I want to know at which pressure the volume per atom of Cd3HgTe4 (P-43m) comes to 29.38 Å³, within 0.20 Å³. To find out, I run LDA calculations in VASP. For this question, I am limited to 0, 2, 4 and 8 GPa.

The first run, at 0 GPa, gives 33.23 Å³. My result is too high at this point. Since pressure lowers the volume per atom, the next setting should be 2 GPa. It gives 31.96 Å³. From the last two runs, a straight line suggests about 6.1 GPa. I take 8 GPa, the nearest available setting, which gives 29.29 Å³. The result is close enough to the target, so I end the search after three runs.

For reference, here are all the runs from this section, in the order I carried them out.

| pressure (GPa) | volume per atom (Å³) |
|---|---|
| 0 | 33.23 |
| 2 | 31.96 |
| 8 | 29.29 |